Which of 12 sheets that contain zirconium has an ionisation energy of 5.331 eV, within 0.060 eV? The ionisation energy is calculated with r2SCAN in GPAW, one candidate at a time. For the record, PBE was used to relax the crystal structures before these values were calculated. Each candidate's band gap is available from earlier work, summarised here:

| candidate | band gap (eV) |
|---|---|
| ZrSe2 | 0.82 |
| Zr2Se3S | 0.91 |
| ZrHf2TeSe3S2 | 0.45 |
| ZrHf3Te4Se4 | 0.47 |
| ZrHfSe2S2 | 0.86 |
| ZrPtS4 | 1.04 |
| Zr2Hf2Te3Se3S2 | 0.30 |
| Zr2TiSe2S4 | 0.68 |
| ZrSnS4 | 0.62 |
| ZrHf2S6 | 1.59 |
| Zr2Hf2Se3S5 | 1.11 |
| ZrPtSe4 | 0.41 |

The choice is guided by a trend seen earlier for sheets that contain zirconium: those with a larger band gap tend to have a higher ionisation energy. The first candidate is ZrHfSe2S2, with an ionisation energy of 6.138 eV. The result is above the target. Moving to a smaller band gap, we try ZrPtSe4 (0.41 eV), which gives 5.462 eV. Joining the last two results with a straight line suggests a band gap near 0.32 eV. Among those left, Zr2Hf2Te3Se3S2 is nearest with 0.30 eV. It comes out at 5.330 eV. This crystal fits the target, and the search ends here.